Which of 11 crystals that contain aluminium has a longitudinal speed of sound of 5.04 km/s, within 0.10 km/s? The search answers this by calculating one candidate at a time with PET-OMat-S in UPET.

For every candidate, the mean atomic mass is already known. It is given in the table below.

```
candidate	structure	mean atomic mass (u)
Al7As2P3N2	Imm2	32.8
AlHgSbS	R3m	95.3
Al2Ga4P3N3	Pm	39.0
MgAl3	Cmmm	26.3
NbAlCoNi	P4mm	59.4
Al2AgAsSe2	I-4m2	65.8
Al5Co2Ir3	C2/m	82.9
Al6Ni2Ru	P-3m1	42.3
Al2GaAs2N	P3m1	47.9
Ti2Al2Ni2CuRu	P4mm	54.0
Y3Sc2AlN6	P2/m	39.0
```

For crystals that contain aluminium, earlier results link mean atomic mass and longitudinal speed of sound. A higher value of one mostly comes with a lower value of the other. The choice of candidates follows this. A first calculation for Al2Ga4P3N3 yields a longitudinal speed of sound of 6.61 km/s. The target is lower than this. A higher mean atomic mass is needed. Al2AgAsSe2, with 65.8 u, yields 4.43 km/s. By a straight line through the last two points, the target lies near a mean atomic mass of 58.3 u. Of the candidates left, NbAlCoNi is closest, with 59.4 u. It yields 6.19 km/s. The search ends without a match. The results so far place the wanted mean atomic mass between 59.4 u and 65.8 u. None of the untried candidates has a mean atomic mass in that range. The closest result is that of Al2AgAsSe2, at 4.43 km/s. The search used three runs in total.